For FeNiN (P4/mmm), we searched for the biaxial strain in the (001) plane that brings the Fermi velocity to 3.02 ×10⁵ m/s, allowing a deviation of 0.01 ×10⁵ m/s, using r2SCAN as implemented in VASP. All structures were taken from an earlier relaxation with PBE. Runs are available at 0, +0.5, +1 and +1.5 % and at no other settings.

Beginning at 0 %, we find 3.09 ×10⁵ m/s. Because the first run was already at a limit of the range and came out too high, the remaining choices all fall on one side. +1 % was next in line and produced 3.02 ×10⁵ m/s. This is close enough to 3.02 ×10⁵ m/s to satisfy the tolerance, and the search stops at this point.